The task was to find, among 9 crystals of space group R3m that contain nitrogen, one whose Debye temperature was 577.03 K within 10.00 K. Candidates were calculated one at a time with PET-MAD-S 1.6 in UPET 0.3.1.

Each candidate's volume per atom, taken from earlier calculations, is given in the table.

```
candidate  volume per atom (Å³)
ZrMoCN                    11.33
Sc2AlGaN4                 10.03
ZnSiN2                    10.44
HfMoCN                    11.08
TiMoCN                    10.02
Zr3HfCN3                  12.29
CdSnN2                    15.77
Ca2AuN                    20.11
Zr4HfCN4                  12.27
```

Earlier results for crystals of space group R3m that contain nitrogen showed that those with a larger volume per atom mostly had a lower Debye temperature, and this guided the choice.

First, Zr4HfCN4 was calculated and gave 591.08 K. This was too high, so the next candidate had a larger volume per atom: CdSnN2, at 15.77 Å³. It gave 327.84 K. From a straight line through the two latest results, the target lay near a volume per atom of 12.46 Å³. We took Zr3HfCN3, at 12.29 Å³, and obtained 582.90 K. This was the crystal being looked for, and the search ended there.